### Crystals that contain tin screened for a target mean nearest-neighbour distance

The aim is to identify, among 11 crystals that contain tin, one whose mean nearest-neighbour distance equals 2.550 Å within 0.030 Å. Each candidate is calculated separately in SIESTA using LDA. Each candidate is listed below with its previously known mean atomic mass.

| candidate | mean atomic mass (u) |
|---|---|
| SnPN3 (Amm2) | 38 |
| MgSn (R-3m) | 72 |
| Ba2TiSnO6 (Amm2) | 54 |
| MgSnN2 (P3m1) | 43 |
| SiGe6Sn (P3m1) | 73 |
| PtSn2S6 (P-3m1) | 69 |
| Si2GeSnC (Cm) | 52 |
| Cd2Sn2Se3S (Pm) | 91 |
| MgSnSb2 (R3m) | 97 |
| HfNbSn2S8 (Cm) | 64 |
| GeSnCO (P3m1) | 55 |

Among crystals that contain tin, earlier results indicate that a higher mean atomic mass mostly goes with a larger mean nearest-neighbour distance. The choice of candidates follows this trend.

The search begins with Si2GeSnC, for which the calculated mean nearest-neighbour distance is 2.084 Å. Too low. The search turns to SiGe6Sn, whose mean atomic mass of 73 u is higher, and finds 2.454 Å. With the value too low, Cd2Sn2Se3S is chosen next for its higher mean atomic mass of 91 u. The calculation returns 2.759 Å. After three runs, the search is closed without a result. The rule used to select candidates, taken together with the values already computed, places the required mean atomic mass between 73 u and 91 u. No untried candidate lies in this range. Of the crystals examined, SiGe6Sn came nearest, with 2.454 Å.